Calculations with PBEsol in VASP determine at which biaxial strain in the (100) plane the in-plane stress of Al4Ni4CuIr (Cm) reaches −11.311 GPa, to within 0.800 GPa. Calculations are available only at -3, -1.5, +1.5 and +3 %.

A first calculation at +3 % returns 5.548 GPa.

The current value is too high, and more stretching needs more tensile stress. This points to +1.5 % as the next setting. It gives 3.977 GPa.

Right direction, not far enough. The run at −3 % gives −10.997 GPa.

The value falls within the tolerance, and no further runs are needed.